## Progress report: searching crystals of space group P3m1 that contain carbon for a given formation energy

The question is which of 13 crystals of space group P3m1 that contain carbon has a formation energy of 0.516 eV/atom, within 0.060 eV/atom. I answer it by calculating the candidates one after another with PBEsol in GPAW 26.7.0. The table below gives the volume per atom of each candidate, as known from earlier calculations.

```
candidate  volume per atom (Å³)
VRuCN                      9.13
VWC2                      11.84
SiGe5C2                   16.75
Ge5C                      19.24
NbGeC2                    12.94
Si3GeC4                   10.80
Ge2Pb5C3                  22.62
HfMo2SiC4                 12.74
Ta2CN                     13.31
Ge4SnC                    20.96
HfWC                      13.82
SnPb3C4                   17.54
TiWC                      12.31
```

Earlier results for crystals of space group P3m1 that contain carbon indicate that the formation energy tends to be higher when the volume per atom is larger, so I chose candidates with this in mind.

Starting with SnPb3C4, I get 1.260 eV/atom for the formation energy. Since the result is too high, I moved to VWC2, whose volume per atom is smaller at 11.84 Å³. The result is 0.302 eV/atom. From a linear estimate over the last two runs, the volume per atom should be about 13.11 Å³. The closest remaining candidate is NbGeC2 at 12.94 Å³, which gives 0.253 eV/atom. The rule of thumb failed for NbGeC2, whose result moved away from the target. The volume per atom alone does not settle it, so the search continues. Since the result is too low, I moved to HfWC, whose volume per atom is larger at 13.82 Å³. The result is −0.450 eV/atom. Against the rule of thumb, HfWC took the result further from the target. The volume per atom is clearly not the only factor, and the search goes on. Since the result is too low, I moved to SiGe5C2, whose volume per atom is larger at 16.75 Å³. The result is 0.516 eV/atom. This crystal meets the target of 0.516 eV/atom, and I stopped the search here.